Here the question is which crystal among 11 crystals of two elements reaches a maximum zone-centre phonon frequency without LO shift of 282 cm⁻¹, within 30 cm⁻¹. We calculate the maximum zone-centre phonon frequency without LO shift candidate by candidate with CHGNet 0.3.0 in the chgnet package. The table below lists the mean nearest-neighbour distance of every candidate, taken from earlier calculations.

```
candidate,mean nearest-neighbour distance (Å)
SnS2 (Fd-3m),2.60
RuP2 (Pnnm),2.27
HfO2 (P4_2/mnm),2.10
HfPb (CsCl type),3.13
PtBi (NiAs type),2.88
Si3Ge5 (P-43m),2.44
LuAu (CsCl type),3.06
SiO2 (rutile),1.78
NaF (rock salt),2.35
AlAu2 (I4/mmm),2.69
Cr2Al (I4/mmm),2.47
```

Among crystals of two elements, earlier results show that the maximum zone-centre phonon frequency without LO shift is mostly lower when the mean nearest-neighbour distance is larger, which gives us a sensible order in which to test the candidates.

1. As a first candidate we take SiO2, which gives 875 cm⁻¹.
2. Because the value is above the target, we look for a larger mean nearest-neighbour distance and take AlAu2 (2.69 Å). Its result is 216 cm⁻¹.
3. A straight line through the last two results puts the target at a mean nearest-neighbour distance of about 2.60 Å. Nearest remaining: SnS2 (2.60 Å), which gives 291 cm⁻¹.

This is the crystal we wanted, found after three runs.